To identify which of 13 crystals that contain magnesium has an effective electron mass of 0.09 mₑ within 0.01 mₑ, we compute the effective electron mass of individual candidates sequentially with LDA in CP2K.

The following table gives the band gap of the candidates, taken from previous calculations.

```
candidate	structure	band gap (eV)
MgHgTeSe	Pmm2	0.4
Mg4TeSe3	Cm	1.8
MgZn2O3	Cmc2_1	1.4
MgZn2Cd3Te6	P31m	1.1
Mg3Se2S	Imm2	2.4
MgCd4Te5	R3m	0.9
Mg2Zn2TeS3	Amm2	0.8
MgZn2CdSe2S2	Cm	1.4
MgCd4Te3Se2	I-4m2	0.7
Mg2SiGeN4	P2_1	3.7
KMgF3	cubic perovskite	7.3
MgCd3HgS5	R3m	0.5
Mg2SiSnN4	Ama2	1.1
```

The choice of the next candidate is informed by earlier results for crystals that contain magnesium, in which the effective electron mass tends to be larger where the band gap is larger.

The initial candidate, KMgF3, returns an effective electron mass of 0.49 mₑ. This result is too high, so a crystal with a smaller band gap is chosen next: MgZn2Cd3Te6, with a band gap of 1.1 eV. It gives 0.09 mₑ. This crystal is therefore the one sought, and the search ends after two runs.